**Pressure and the band gap of AlGa2InO6 (R3)**

PBEsol calculations in Quantum ESPRESSO locate the pressure that gives AlGa2InO6 (R3) a band gap of 2.714 eV, within 0.010 eV. We can run calculations only at 0, 2, 4 and 6 GPa.

The first run, at 0 GPa, gives 2.637 eV. The search opens at the extreme end of the range, and the result there is too low. That leaves settings on one side only. We run 4 GPa next and obtain 2.790 eV. The straight line through the two latest runs hits the target at about 2.0 GPa. We take 2 GPa, the nearest setting, and obtain 2.713 eV. This is close enough to 2.714 eV to meet the tolerance, so no further runs follow.